## Finding the biaxial strain in the (001) plane that gives MgCu2SiS4 (I-42m) the minimum direct gap we want

Our goal here is a minimum direct gap of 2.13 eV for MgCu2SiS4 (I-42m), within 0.01 eV. We vary the biaxial strain in the (001) plane and calculate each setting with r2SCAN in the unnamed code. The runs are limited to 0, +0.75, +1.5 and +2.25 %, and nothing in between.

We begin with +2.25 %, which gives 2.01 eV. Starting at an end of the range, we get a value that is too low. That leaves one direction to search in. +0.75 % comes next and gives 2.08 eV. We take a linear estimate through the last two runs: about -0.32 %. The nearest available setting, 0 %, gives 2.12 eV. Close enough: the result sits within the tolerance, so the search ends here.